## Finding the pressure at which LuNbO4 (P-4m2) has the wanted band gap

At which pressure does LuNbO4 (P-4m2) reach a band gap of 1.11 eV, within 0.01 eV? We settle this with PBEsol calculations done in GPAW. We did not relax the structures with the same method. They had been relaxed with PBE before these calculations. The available settings are 0, 5, 10, 15 and 20 GPa, and any answer must come from this list.

The search begins at 15 GPa, with a result of 1.16 eV. Too high, and with one run we do not know in which direction to change the setting. The second run, at 10 GPa, gives 1.21 eV.

Taking a straight line through the last two runs, we expect the target near 20.0 GPa. The run at 20 GPa, the nearest setting available, gives 1.11 eV. That meets the target of 1.11 eV within the tolerance, which ends the search after three runs.